### Choosing the biaxial strain in the (0001) plane that gives Li8VO6 (R-3) its target volume per atom

Which biaxial strain in the (0001) plane gives Li8VO6 (R-3) a volume per atom of 8.36 Å³, within 0.02 Å³? Runs with SevenNet-0 in SevenNet settle this. Only -2, -1, 0, +1 and +2 % may be used as settings for the runs.

Starting at 0 %, the calculation gives 8.46 Å³. The value so far is too high. Since stretching a crystal usually gives it more volume, the next setting to try is -2 %, which gives 8.26 Å³.

Linearly, the target would lie at about -1.0 %. The closest setting available is -1 %. It gives 8.36 Å³. This is within the tolerance of the target, so the search ends here.